Finding the strain along the line at right angles to a shortest lattice vector under uniaxial stress that gives TaVGeS6 (single layer) the electron affinity I want

The aim is to locate the strain along the line at right angles to a shortest lattice vector under uniaxial stress for which the electron affinity of TaVGeS6 (single layer) comes to 5.45 eV within 0.01 eV, using PBE in GPAW 26.7.0. Only 0, +1.5, +3 and +6 % are available as settings for the runs.

A first calculation at +1.5 % comes out at 5.49 eV. That is higher than wanted. To find out in which direction to move, a second run was done at 0 %, with the result 5.45 eV. That meets the target within the tolerance, so we can stop here.